Adjustment of strain along [010] under uniaxial stress to reach a set maximum zone-centre vibration frequency for FeSbO4 (Cmmm)

The aim was to find the strain along [010] under uniaxial stress at which the maximum zone-centre vibration frequency of FeSbO4 (Cmmm) reached 741.6 cm⁻¹, within 0.7 cm⁻¹. This was determined by calculations with r2SCAN in the unnamed code. Calculations could be carried out only at -1.2, 0, +1.2 and +2.4 %.

Starting at +1.2 %, the calculation returned 744.8 cm⁻¹. The result exceeded the target, but one run alone did not indicate the direction. A second run at −1.2 % gave 755.2 cm⁻¹. A linear estimate from the last two runs gave about +1.9 %, and the calculation was therefore made at +2.4 %, the nearest setting, yielding 741.6 cm⁻¹. This met the tolerance, and the search stopped after three runs.

All runs were recorded in the table below, in the order in which they were carried out.

| strain (%) | max. vibration at Γ (cm⁻¹) |
|---|---|
| 1.2 | 744.8 |
| −1.2 | 755.2 |
| 2.4 | 741.6 |